Finding the strain along [100] under uniaxial stress that gives AlGa6As5P2 (Cm) the band gap we want

We run GPAW with MS2 on AlGa6As5P2 (Cm) and change the strain along [100] under uniaxial stress until the band gap lands on 1.157 eV, within 0.005 eV. The geometry comes from another method: we relax each crystal structure with PBE before computing anything else. The runs are limited to -1, -0.5, 0, +0.5 and +1 %, and nothing in between.

We start at 0 % and get 1.218 eV. That lands above the target. To see which way to go, we run a second time at -0.5 % and get 1.246 eV.

A straight line through our last two results says about +1.09 %. We pick +1 %, the setting nearest to it, and get 1.158 eV. We now hit 1.157 eV within the tolerance, which finishes the search after three runs.